The target is a mean nearest-neighbour distance of 1.5877 Å for AlB2N3 (Cmc2_1), within 0.0010 Å, and the setting to find is the pressure. The runs used PET-MAD-S 1.6 in UPET 0.3.1. The available settings for runs are 0, 4, 8, 12 and 16 GPa, and no others.

The first run, at 0 GPa, gives 1.6079 Å.

The value so far is too high. Since pressure usually brings the atoms closer together, the next run was 8 GPa, which gave 1.5973 Å.

A linear estimate through the last two runs gives about 15.2 GPa. 16 GPa is the nearest setting there, with 1.5875 Å.

The result is within the tolerance. The search is finished after three runs.